At which pressure does the maximum zone-centre phonon frequency without LO shift of LuTaO4 (P-4m2) reach 700.45 cm⁻¹, within 3.00 cm⁻¹? We answer this with calculations using PBEsol in VASP 6.6.1. The available settings are 0, 5, 10 and 15 GPa. Values between them cannot be run.

The first setting tried is 0 GPa, which gives 660.24 cm⁻¹.
The result of the first run, made at the edge of the range of settings, was below the target. This leaves settings on one side only. Of these, 5 GPa is run next, with the result 681.89 cm⁻¹.
A straight line through the last two runs reaches the target at about 9.3 GPa. The nearest available setting is 10 GPa, and it gives 700.53 cm⁻¹.
The value is close enough to the target of 700.45 cm⁻¹, so no further run is needed.